# Finding a crystal with a target band gap among crystals that contain indium

Suppose we need a band gap of 1.5 eV, within 0.1 eV, and have 12 crystals that contain indium to choose from. Using SCAN in VASP, we calculate the band gap of one candidate after another. The structures themselves were relaxed with PBEsol, not with the method used for the values. Here are the candidates with their known mean atomic mass:

| candidate | structure | mean atomic mass (u) |
|---|---|---|
| AlIn4As3P2 | C2 | 77.3 |
| Al3GaIn3As7 | R3m | 72.8 |
| AlGa2InO6 | R3 | 37.7 |
| Sc2GaInS6 | P-6m2 | 46.7 |
| GaInAsN | Pmm2 | 68.4 |
| Sc3InN4 | P4/mmm | 38.2 |
| InI | Cmcm | 120.9 |
| ScInO3 | C2/m | 41.6 |
| Zr4AlInN2 | P-6m2 | 66.8 |
| InGe2Sb3Se8 | C222 | 89.8 |
| CaInSb | R3m | 92.2 |
| AlIn3N4 | R3m | 53.4 |

Earlier results for crystals that contain indium show that those with a higher mean atomic mass mostly have a smaller band gap. We use this to guide the choice.

1. The calculation for Zr4AlInN2, the first candidate, gives 0.0 eV.
2. This lies below the target. A crystal with a lower mean atomic mass comes next, namely AlGa2InO6 (37.7 u), and the result is 3.3 eV.
3. Draw a straight line through the last two results: it reaches the target at a mean atomic mass of about 53.6 u. Among those left, AlIn3N4 with 53.4 u is nearest. Its result is 0.4 eV.
4. The last two results give a linear estimate of about 47.4 u for the mean atomic mass. Of the remaining crystals, Sc2GaInS6, at 46.7 u, is nearest, and it gives 0.6 eV.
5. Too low. We pick a crystal with a lower mean atomic mass, Sc3InN4 (38.2 u), and get 0.7 eV.

The search ends here without a match. From the results so far and the search rule, the crystal we want should have a mean atomic mass between 37.7 u and 38.2 u, but none of the untried candidates falls in that range. The closest result was that of Sc3InN4, at 0.7 eV.